Problem: find the pressure for which the lattice parameter a of BaSrHf2O6 (Imm2) equals 5.773 Å within a tolerance of 0.010 Å. Calculations use PBEsol in the unnamed code. Consider only 0, 5, 10 and 20 GPa, since runs at any other setting are not possible here.

A first calculation at 0 GPa gives 5.827 Å. The value so far is too high. Since pressure usually shortens the lattice parameters, the next setting is 10 GPa. It gives 5.713 Å. A linear estimate based on the last two runs gives about 4.7 GPa. At 5 GPa, the nearest available setting, the result is 5.767 Å. The tolerance is satisfied, and the search is complete.